Setting the mean nearest-neighbour distance of SiGe (zinc blende) through the biaxial strain in the (001) plane

Here is the question. At which biaxial strain in the (001) plane does the mean nearest-neighbour distance of SiGe (zinc blende) reach 2.3828 Å, within 0.0010 Å? We answer it with WC calculations in Quantum ESPRESSO. The catch is that runs exist for -2.25, -1.5, -0.75 and 0 % and for nothing in between.

We start at 0 %. The result is 2.3979 Å. The value came out too high. What we know is that stretching a crystal usually moves its atoms apart. So -0.75 % is the sensible next step. It gives 2.3906 Å.

Use the last two points for a linear estimate. That gives about -1.55 %. The available setting nearest to it is -1.5 %, with 2.3832 Å. That is close enough to the target. The search took three runs.